Candidates from 10 crystals of two elements are calculated one by one with PBEsol in the unnamed code until one has a maximum zone-centre phonon frequency without LO shift of 269 cm⁻¹ within 20 cm⁻¹. From earlier calculations, the candidates have the following volumes per atom.

```
candidate             volume per atom (Å³)
BaSi (Cmcm)                           30.0
Mg2Si (antifluorite)                  21.1
Ga6S7 (P2_1/m)                        18.4
In5Ag (P4/mmm)                        23.7
Al4Pd (Ccce)                          17.2
Si3P4 (P31c)                          19.9
ZrO2 (I4_1/amd)                       14.2
TiAg (P4/nmm)                         16.6
TiO2 (I4_1/amd)                       11.3
LaSe (rock salt)                      27.3
```

Among crystals of two elements, a larger volume per atom has mostly gone with a lower maximum zone-centre phonon frequency without LO shift in earlier results. The choice is guided by this. LaSe comes first and gives 188 cm⁻¹. This is too low, so a crystal with a smaller volume per atom follows: In5Ag (23.7 Å³), which gives 116 cm⁻¹. The result for In5Ag runs against the rule of thumb and lies further from the target, so more than the volume per atom matters. We continue. Being too low, the result calls for a smaller volume per atom. Ga6S7, with 18.4 Å³, gives 351 cm⁻¹. A linear estimate from the last two results places the target at a volume per atom of about 20.2 Å³. The closest remaining candidate is Si3P4, at 19.9 Å³, which gives 523 cm⁻¹. Contrary to the rule of thumb, the result moved away from the target with Si3P4. Factors other than the volume per atom play a role, and we go on. Being too high, the result calls for a larger volume per atom. Mg2Si, with 21.1 Å³, gives 281 cm⁻¹. It is thus the crystal sought, identified after five runs.